# Locating a crystal with a specified Debye temperature among crystals that contain nitrogen

Among 11 crystals that contain nitrogen, a crystal with a Debye temperature of 455 K, within 10 K, was sought. Candidates were calculated one after another with PET-MAD-S 1.6 in UPET 0.3.1.

Each candidate's mean atomic mass was available in advance and is shown in the table below.

| candidate | mean atomic mass (u) |
|---|---|
| Ta4CN (P312) | 125.0 |
| Y2ScInN4 (Cm) | 49.2 |
| Ga2InB2N5 (I-4m2) | 34.6 |
| YSc2InN4 (P4mm) | 43.7 |
| Si2SnN4 (Pm) | 33.0 |
| ScInN2 (C2/m) | 46.9 |
| Hf3Nb3CN5 (P2/m) | 74.7 |
| HfTa2N3 (P-3m1) | 97.1 |
| HfNb2V2N5 (R3m) | 53.6 |
| Zr2TiNbN4 (P-6m2) | 47.4 |
| Zr2HfTa2N5 (R-3m) | 79.3 |

Among crystals that contain nitrogen, earlier results had shown that a higher mean atomic mass was mostly accompanied by a lower Debye temperature. I used this to choose the next candidate. The search began with Y2ScInN4, which gave 566 K. This was too high, so a crystal with a higher mean atomic mass was tried next: Hf3Nb3CN5, with a mean atomic mass of 74.7 u. It gave 473 K. From the last two results, a straight line suggested a mean atomic mass of about 79.6 u. Among those left, Zr2HfTa2N5 was nearest at 79.3 u, and its result was 458 K. With this result the crystal being looked for had been found, after three runs.